Among 17 bismuth-doped crystals, we look for a change in volume per atom of 0.94 %, within 0.20 %, and run MACE-MPA-0 in MACE 0.3.16 on one candidate at a time.

Each candidate already has a calculated distance to the site's neighbours, shown in the table.

```
candidate,crystal structure,defect,mean distance to neighbours (Å)
VSi2,P6_422,"Bi-doped, cell of 27 atoms",2.71
Li2TiSiO5,P4/nmm,"Bi-doped, cell of 36 atoms",2.09
PtSnSe,P2_13,"Bi-doped, cell of 24 atoms",2.74
Sn2PbTeSe2,P2_1,"Bi-doped, cell of 24 atoms",3.12
HfTi3N4,R-3m,"Bi-doped, cell of 32 atoms",2.37
ZnS,R3m,"Bi-doped, cell of 40 atoms",2.59
PtS,P4_2/mmc,"Bi-doped, cell of 32 atoms",2.71
SiGe4,I-4m2,"Bi-doped, cell of 30 atoms",2.69
HgS,P6_3mc,"Bi-doped, +0.75% biaxial strain in the (0001) plane, cell of 32 atoms",2.85
SrHfO3,cubic perovskite,"Bi-doped, cell of 40 atoms",2.14
TiMn2SnO6,R3,"Bi-doped, cell of 40 atoms",2.33
Lu2CdS4,spinel,"Bi-doped, cell of 28 atoms",2.69
Mg2TiGeO6,R3,"Bi-doped, cell of 40 atoms",2.16
CdHgTeS,P2,"Bi-doped, cell of 24 atoms",2.96
SiSn,R3m,"Bi-doped, cell of 32 atoms",2.89
ZrTiPb2O6,P4mm,"Bi-doped, cell of 40 atoms",2.32
Si5GeN8,I-4,"Bi-doped, cell of 28 atoms",2.23
```

The choice follows a trend in earlier results for bismuth-doped crystals: a larger distance to the site's neighbours usually comes with a smaller change in volume per atom.

Our first calculation, on Bi-doped HfTi3N4, returns 3.04 %. Since the value lies above the target, we choose a larger distance to the site's neighbours and calculate Bi-doped PtSnSe (2.74 Å), which gives 0.95 %. This crystal is the one the search looks for, so it ends here.